Our goal: tune the biaxial strain in the (11-20) plane until the density of MgZn3O4 (P3m1) comes to 5.13 g/cm³, to within 0.01 g/cm³. Each run is a PBEsol calculation done in VASP 6.6.1. The settings we can run are -3.6, -2.4, -1.2 and 0 %, and those are the only ones available to us.

A first run at -1.2 % gives 5.03 g/cm³.

The value so far is too low. We know that stretching a crystal usually lowers its density, so the next setting should be on the side this points to. That is -3.6 %, and it gives 5.13 g/cm³. That is within the tolerance, and the search stops after two runs.